Among 11 crystals that contain niobium, we look for one with a minimum direct gap of 0.443 eV, to within 0.090 eV. Candidates are calculated one after another with LDA in SIESTA. All calculations start from structures that had been relaxed with r2SCAN.

Known values of the mean atomic mass for the candidates are listed here.

```
candidate	structure	mean atomic mass (u)
TiNbSbO6	P-1	39.8
Sr2NbInO6	P4/mmm	47.9
TaNbAg2O6	R-3	58.6
NbCu3Se4	I-42m	74.9
ScNbPb2O6	P4/mmm	64.8
Ba2ScNbO6	P4/mmm	50.9
Li2TaNbO6	C2	38.4
Nb2O5	Pmmn	38.0
Nb2O5	Pbam	38.0
RbKNb2O6	P4/mmm	40.6
Nb2O5	I4/mmm	38.0
```

Among crystals that contain niobium, a higher mean atomic mass mostly goes with a smaller minimum direct gap, as earlier results show. The search uses this to pick candidates.

1. First comes Nb2O5 (Pbam), whose minimum direct gap is 2.482 eV.
2. The result is too high. With a higher mean atomic mass of 64.8 u, ScNbPb2O6 is next and gives 1.358 eV.
3. Above the target: the next choice is NbCu3Se4, with a higher mean atomic mass of 74.9 u, giving 0.405 eV.

Its value matches the target of 0.443 eV within the tolerance, so this is the crystal we were looking for.